# Pressure required for a target maximum atomic spin moment in CsCuCl3 (P6_3/mmc)

For CsCuCl3 (P6_3/mmc), the pressure giving a maximum atomic spin moment of 0.479 μB, within 0.002 μB, was sought. The runs used PBEsol in SIESTA. Structural relaxation had been done beforehand with PBE. Runs were available for 0, 1, 2 and 3 GPa, and only for these.

The run at 3 GPa came first and yielded 0.000 μB. The first run used a setting at one end of the range and gave a value that was too low. The search therefore moved to the only side left and tried 2 GPa, which gave 0.001 μB. A further step in the same direction, to 1 GPa, gave 0.474 μB. Since the last step had not gone far enough, the search continued to 0 GPa. The result was 0.478 μB. This was within the tolerance, and the search ended after four runs.